Calculations with LDA in VASP 6.6.1 serve to locate the biaxial strain in the (001) plane at which Cu3Ag2AuSn2 (Pm) reaches a density of 11.07 g/cm³, within 0.01 g/cm³. Only the settings -1, -0.5, 0, +0.5 and +1 % were available for the runs.

The search begins at +0.5 %, with a result of 11.12 g/cm³. It is known that stretching a crystal usually lowers its density. With the current value too high, this points to +1 %, and the result there is 11.07 g/cm³. This is within the tolerance, and the search ends after two runs.